**Tuning the band gap of PtSnS4 (P2/m) by pressure**

The aim is to find the pressure that gives PtSnS4 (P2/m) a band gap of 0.54 eV, to within 0.02 eV. Runs with optB88-vdW in VASP 6.6.1 settle the question. Each crystal structure had first been relaxed with PBE+D3(BJ), and these calculations build on that. Runs are available only at the following settings: 0, 1, 2 and 4 GPa.

The search starts at 0 GPa, which gives 0.69 eV. Since the first value, taken at one end of the available settings, was too high, the remaining candidates all lie on a single side. Next comes 2 GPa, and it gives 0.41 eV.

Drawing a straight line through the last two results puts the target near 1.1 GPa. The closest setting on offer is 1 GPa, and it gives 0.53 eV. This result is close enough to the target of 0.54 eV, and the search stops after three runs.